On the biaxial strain in the (10-10) plane required for a given band gap of Zn2Cd5Se6S (R3m)

Calculations with PBE, performed in SIESTA 5.4.2, are used to determine the biaxial strain in the (10-10) plane at which Zn2Cd5Se6S (R3m) attains a band gap of 0.41 eV, to within 0.02 eV. Relaxation of the crystal structures was carried out in advance with PBEsol. The set of settings at which calculations were possible is limited to 0, +1.5, +3 and +4.5 %.

At 0 %, the initial run yields 0.82 eV.

A value that is too high at an extreme setting leaves only one direction open. Accordingly, +3 % was examined next, and it gave 0.54 eV.

On a linear estimate from the last two points, the target should be reached at roughly +4.4 %. At +4.5 %, the nearest setting available, the calculation gives 0.41 eV.

The target is thus reached within the tolerance, and the search ends here.

All of the calculations mentioned in the preceding paragraphs are summarised below in chronological order.

```
strain (%)  band gap (eV)
0                    0.82
3                    0.54
4.5                  0.41
```